**Finding the share of Cl replaced by Br at which LiCl (rock salt) reaches a given lattice parameter a**

Our task is to locate the share of Cl replaced by Br that brings the lattice parameter a of LiCl (rock salt) to 5.218 Å, within 0.020 Å, by means of LAK calculations in VASP. Calculations are available only at the following settings: 0, 25, 50, 75 and 100 %.

We begin at 50 %, which yields 5.332 Å.

The value exceeds the target, but one run does not tell us which way to proceed. We therefore try 100 %, which gives 5.499 Å.

A linear estimate from the last two results places the target near 16 %. We therefore run at 25 %, the nearest setting available, and obtain 5.218 Å.

This lies within the tolerance of the target, and the search ends here after three runs.